The question is which of 13 lanthanum-doped crystals has a change in volume per atom of -2.395 %, within 0.200 %. The change in volume per atom is calculated for one candidate at a time with PBE in GPAW 26.7.0. The table below lists one value per candidate. That value is the distance to the site's neighbours, taken from earlier calculations.

\begin{tabular}{lrrr}
\hline
candidate & crystal structure & defect & mean distance to neighbours (Å) \\
\hline
CaF2 & fluorite & La-doped, cell of 24 atoms & 2.50 \\
Li & bcc & La-doped, cell of 54 atoms & 3.27 \\
SrGe2 & CdI2 type & La-doped, cell of 27 atoms & 3.16 \\
BaSi2 & CdI2 type & La-doped, cell of 27 atoms & 3.25 \\
SrC2 & I4/mmm & La-doped, cell of 24 atoms & 2.85 \\
BaTi2As2O & P4/mmm & La-doped, cell of 24 atoms & 3.81 \\
BaCuRuAs2 & I-4m2 & La-doped, cell of 25 atoms & 3.36 \\
SrGa2 & P6/mmm & La-doped, cell of 24 atoms & 3.43 \\
BaSrZn2Ge2 & P-6m2 & La-doped, cell of 24 atoms & 3.46 \\
CaCeZr2O7 & Imma & La-doped, cell of 44 atoms & 2.46 \\
SrIn2P2 & P6\_3/mmc & La-doped, cell of 30 atoms & 3.03 \\
SrAlGaTe4 & I222 & La-doped, cell of 28 atoms & 3.42 \\
Ba3SrS4 & Pm-3m & La-doped, cell of 32 atoms & 3.03 \\
\hline
\end{tabular}

This search draws on earlier results for lanthanum-doped crystals. In those, the change in volume per atom was mostly smaller when the distance to the site's neighbours was larger. The next candidate is chosen accordingly.

Candidate one is La-doped CaF2. The calculated value is 3.847 %.

This is above the target. The next candidate should have a larger distance to the site's neighbours. The choice is La-doped BaSrZn2Ge2 (3.46 Å), which gives -2.498 %.

This crystal is the one that was looked for.